The task here is to find the biaxial strain in the (100) plane that brings the extinction coefficient at 193 nm of Zr3HfO8 (I-42m) to 1.045, with a tolerance of 0.007. The answer comes from calculations with PBEsol using VASP 6.6.1. Calculations are available only at the following settings: -0.75, 0, +0.75 and +1.5 %.

The search begins at 0 %, where the result is 1.024. This lies below the target. To learn which way the value moves, we add a run at -0.75 %, and it gives 0.997. If we draw a straight line through the last two results, it meets the target near +0.58 %. We run at +0.75 %, the closest setting available, and obtain 1.060. No available setting meets the target. The neighbouring settings 0 % and +0.75 % give results on either side of 1.045, yet both fall outside the tolerance. The nearest is +0.75 %, with 1.060, and linear interpolation between the two places the target at about +0.44 %.

All the runs discussed so far appear in the table below, listed in the order they were done.

```
strain (%)  extinction coefficient at 193 nm
0                                      1.024
-0.75                                  0.997
0.75                                   1.060
```